## Screening crystals that contain strontium for a chosen mean nearest-neighbour distance

Let's find a crystal among 12 crystals that contain strontium whose mean nearest-neighbour distance is 2.109 Å, within 0.010 Å. We run SevenNet with SevenNet-0 on one candidate at a time. We don't have to calculate the mean atomic mass. It is already known for all candidates:

| candidate | mean atomic mass (u) |
|---|---|
| Sr2CuO3 (Immm) | 47.8 |
| BaSrFeBiO6 (F-43m) | 58.6 |
| Sr2TiRuO6 (I4/m) | 42.0 |
| SrCaTeS (R3m) | 71.8 |
| Sr3LaTa3O12 (R3m) | 59.8 |
| BaSrO4 (C2/m) | 48.2 |
| Sr3ZrSn2O9 (P-3m1) | 49.0 |
| Sr2NiTeO6 (I4/m) | 45.8 |
| SrMnTeO6 (P312) | 40.7 |
| Sr2MgGe2O7 (P-42_1m) | 38.1 |
| Sr2NbPbO6 (P4/mmm) | 57.1 |
| SrCaTi2O6 (P4mm) | 31.9 |

To choose the next candidate, we lean on earlier results for crystals that contain strontium, which show that those with a higher mean atomic mass mostly have a larger mean nearest-neighbour distance. The first candidate is SrMnTeO6, which gives 2.011 Å. With the value below the target, Sr2TiRuO6 is tried next for its higher mean atomic mass of 42.0 u. The result is 2.106 Å. This is the one, so we stop the search here.